The question is which of 11 crystals with the rutile structure reaches a lattice parameter a of 7.0639 Å, with a tolerance of 0.1000 Å. Candidates are calculated individually with PET-OMAD-S in UPET.

Each candidate's mean atomic mass is known beforehand and is given in the table below.

```json
[
  {"candidate": "CaCl2", "mean atomic mass (u)": 37.0},
  {"candidate": "GeTe2", "mean atomic mass (u)": 109.3},
  {"candidate": "WS2", "mean atomic mass (u)": 82.7},
  {"candidate": "RuPb2", "mean atomic mass (u)": 171.8},
  {"candidate": "MgF2", "mean atomic mass (u)": 20.8},
  {"candidate": "Li2O", "mean atomic mass (u)": 10.0},
  {"candidate": "PbI2", "mean atomic mass (u)": 153.7},
  {"candidate": "NbO2", "mean atomic mass (u)": 41.6},
  {"candidate": "BeH2", "mean atomic mass (u)": 3.7},
  {"candidate": "PdF2", "mean atomic mass (u)": 48.1},
  {"candidate": "SnS2", "mean atomic mass (u)": 60.9}
]
```

To steer the search, the trend from earlier results for crystals with the rutile structure is used. Where the mean atomic mass is higher, the lattice parameter a is mostly larger as well.

For the first candidate, SnS2, the lattice parameter a comes out as 6.0759 Å. Since the value is below the target, a crystal with a higher mean atomic mass is chosen next. This is GeTe2 (109.3 u), which gives 6.6472 Å. On a linear estimate, the target corresponds to a mean atomic mass of about 144.6 u. Among the candidates not yet tried, PbI2 is closest with 153.7 u. Its result is 7.5238 Å. The search ends without a match. Judging from the results so far and the rule guiding the search, the wanted crystal should have a mean atomic mass between 109.3 u and 153.7 u, but none of the remaining candidates falls in that range. The closest result was that of GeTe2, at 6.6472 Å.